### Determination of the pressure that gives Al2PN (P-6m2) a prescribed mean nearest-neighbour distance

Calculations with PET-MAD-S 1.6+D3(BJ) in UPET 0.3.1 are used to find the pressure at which the mean nearest-neighbour distance of Al2PN (P-6m2) comes to 2.0819 Å, allowing a deviation of 0.0005 Å. Calculations can be performed only at the following settings: 0, 2, 4 and 6 GPa.

Starting at 0 GPa, one obtains 2.0851 Å. The value obtained so far is too high. Since pressure usually brings the atoms closer together, the next run is made at 4 GPa, which gives 2.0786 Å. On a linear estimate from the preceding two runs, the target should be met near 2.0 GPa. The next run is at 2 GPa, the nearest setting available, and gives 2.0819 Å. This value lies within the tolerance, so no further runs are needed.